Calculations with LDA in GPAW are used to identify, among 8 films that contain selenium, a crystal with an electron affinity of 3.8 eV, within 0.1 eV. Candidates are taken one at a time. These calculations used structures relaxed in advance with PBE. Earlier calculations give the following values of band gap for the candidates.

| candidate | crystal structure | film | band gap (eV) |
|---|---|---|---|
| Be3Se2O(11-20) | – | 11 Å, O at the surface | 3.139 |
| SnPbSe2(100) | P4/nmm | 8.7 Å | 0.748 |
| AlCuSe2(110) | I-42d | 10.0 Å | 1.220 |
| MgCdSeS(11-20) | P3m1 | 8.4 Å | 1.958 |
| Zn3TeSeS(010) | Cm | 4.1 Å | 2.651 |
| Cd2HgSeS2(11-20) | P3m1 | 6.4 Å | 1.195 |
| Be3Se2S(11-20) | – | 11 Å, S at the surface | 4.260 |
| MgZnSeS(11-20) | P3m1 | 8.1 Å | 2.400 |

The choice was guided by a trend found in earlier results for films that contain selenium: where the band gap is larger, the electron affinity is mostly smaller. The search begins with MgCdSeS(11-20), which gives 4.3 eV. Since the result is too high, Zn3TeSeS(010) is chosen next for its larger band gap of 2.651 eV. Its calculated value is 3.3 eV. A linear estimate based on the two most recent results suggests a band gap near 2.304 eV. Calculated next is MgZnSeS(11-20), the nearest remaining at 2.400 eV, giving 4.0 eV. Within the set of candidates, the search produced no match. According to the results and the rule governing the search, a band gap between 2.400 eV and 2.651 eV would be required. No untried candidate has a value in this interval. The result closest to it was 4.0 eV, for MgZnSeS(11-20).